We asked at which thickness of a film with (001) faces the work function of TaB (Cmcm) reaches 3.639 eV, to within 0.007 eV, and answered this with r2SCAN calculations in VASP. We did not relax the structures again. They had already been relaxed with PBEsol. The setting can take only the values 4.7, 6.3, 7.9 and 9.4 Å, and no other values were available for the calculations.

We started at 9.4 Å, which gives 3.582 eV. Because the first run was made at an extreme setting and its value came out too low, the search can move in one direction only. With 6.3 Å, the result is 3.641 eV. This is within the tolerance, so the search is complete.